Which of 11 crystals of space group Cm has an effective hole mass of 0.138 mₑ, within 0.020 mₑ? We calculate the effective hole mass one candidate at a time with r2SCAN in GPAW 26.7.0. The following table gives the band gap of the candidates, taken from earlier calculations.

\begin{tabular}{lr}
\hline
candidate & band gap (eV) \\
\hline
Zn4Te3S & 1.1 \\
ZnCdHgTe3 & 0.7 \\
ZrSnPb2O6 & 3.0 \\
ZnCdTe2 & 1.4 \\
Ba2SrTi3O9 & 2.6 \\
Zn2CdHgTe4 & 0.9 \\
Ga4As3P & 1.2 \\
Mg2ZnCdSe4 & 2.0 \\
YScIn2N4 & 1.6 \\
Al2GaCd3As3Se3 & 1.3 \\
In2B3P2N3 & 0.9 \\
\hline
\end{tabular}

Earlier results for crystals of space group Cm suggest a rule of thumb. If the band gap is larger, the effective hole mass is mostly larger as well, and this steers the search.

We start with Mg2ZnCdSe4, which gives 0.392 mₑ. Too high, so we pick ZnCdTe2, with a smaller band gap of 1.4 eV, and get 0.259 mₑ. This is too high, so we move to a crystal with a smaller band gap: Zn4Te3S, with 1.1 eV. It gives 0.290 mₑ. For Zn4Te3S, the value goes the wrong way, which shows that the band gap is not all that counts. Since the value is too high, we try ZnCdHgTe3, which has a smaller band gap (0.7 eV). It gives 0.146 mₑ. The search therefore ends with this crystal as the one we are looking for.